The question addressed here is which of 8 crystals that contain tin reaches an elastic constant C13 of 104.54 GPa, with a tolerance of 2.00 GPa. It is answered by calculating the elastic constant C13 with PBEsol in GPAW, candidate by candidate.

For each candidate, the mean nearest-neighbour distance is available from earlier work and appears in the table below.

| candidate | mean nearest-neighbour distance (Å) |
|---|---|
| SiGeSn2 (P3m1) | 2.564 |
| SiSn (P6_3/mmc) | 2.467 |
| Si3Sn (P3m1) | 2.418 |
| Ba2SnS3 (P-3m1) | 3.059 |
| CdSnO3 (R32) | 2.107 |
| InCuSn2P4 (I-4) | 2.372 |
| SrHf2SnO6 (P4/mmm) | 2.224 |
| Ge2SnTe2Se (P3m1) | 2.841 |

Earlier results for crystals that contain tin show that those with a larger mean nearest-neighbour distance mostly have a lower elastic constant C13. This trend guides the choice of the next candidate.

1. SiGeSn2 is taken as the starting candidate, and its elastic constant C13 is found to be 33.94 GPa.
2. Too low. The search turns to CdSnO3, whose mean nearest-neighbour distance of 2.107 Å is smaller, and finds 103.22 GPa.

This is close enough to the target of 104.54 GPa, and the search concludes with this crystal after two runs.